The question is which of 11 crystals of space group P-6m2 that contain nitrogen reaches a mean nearest-neighbour distance of 1.80 Å within 0.03 Å. Calculations with PBE+D3(BJ) in GPAW address one candidate at a time. Candidates, with mean atomic mass as already known:

\begin{tabular}{lr}
\hline
candidate & mean atomic mass (u) \\
\hline
CuSiN2 & 30 \\
WMoBr2N2 & 78 \\
InB3N4 & 25 \\
ZnSnN2 & 53 \\
CdSiN2 & 42 \\
AlB3N4 & 14 \\
ZnSiN2 & 30 \\
Al2PN & 25 \\
WMoI2N2 & 94 \\
B4SbN3 & 26 \\
AlB2PN2 & 18 \\
\hline
\end{tabular}

Guide for the choice: in earlier results on crystals of space group P-6m2 that contain nitrogen, those with a higher mean atomic mass mostly had a larger mean nearest-neighbour distance.

Candidate 1, InB3N4: mean nearest-neighbour distance 1.70 Å. That is too low. Next comes a crystal with a higher mean atomic mass: CuSiN2, at 30 u. It gives 1.79 Å. This crystal matches the target of 1.80 Å. The search ends after two runs.